**Target band gap among crystals that contain zirconium**

Target: band gap of 4.69 eV (tolerance 0.20 eV). Candidates: 9 crystals that contain zirconium. Method: SCAN, VASP 6.6.1, one candidate per run. All structures had been relaxed beforehand using PBEsol.

Mean atomic mass is already known for each candidate:

| candidate | structure | mean atomic mass (u) |
|---|---|---|
| ZrSiO4 | F-43m | 30.55 |
| ZrHf3S8 | Amm2 | 73.60 |
| Mg2ZrTiO6 | P4mm | 28.37 |
| Zr2Ta3C5 | R-3m | 78.54 |
| CaZrAl2O6 | R32 | 28.13 |
| ZrTi2Si3O12 | P1 | 25.73 |
| Zr2AuBiO6 | P4/mmm | 68.44 |
| Zr2Ni4PdIrSi8 | Pm | 58.78 |
| ZrSi2O6 | C2 | 27.04 |

Earlier results for crystals that contain zirconium show that those with a higher mean atomic mass mostly have a smaller band gap. This guides the choice of candidates.

CaZrAl2O6 is calculated first. Result: 4.25 eV. This is too low, so a crystal with a lower mean atomic mass is next: ZrTi2Si3O12, with 25.73 u. It gives 4.66 eV. This is the crystal being searched for, and the search ends.